# Search over pressure for the wanted band gap of MgZn3O4 (P3m1)

For MgZn3O4 (P3m1), we are looking for the pressure that gives a band gap of 0.987 eV within 0.006 eV. Each run is a PBEsol calculation in VASP. We can carry out the calculations at 0, 3, 6, 9 and 12 GPa, and at no other settings.

Starting from 0 GPa, we get 0.974 eV. A value that is too low from the very end of the range narrows things down to one side. Our next run therefore used 3 GPa, and it returned 1.002 eV. No setting meets the tolerance. The neighbours 0 GPa and 3 GPa bracket the target of 0.987 eV, with 0 GPa nearer at 0.974 eV. Drawing a straight line between their results, we would expect 0.987 eV at about 1.4 GPa.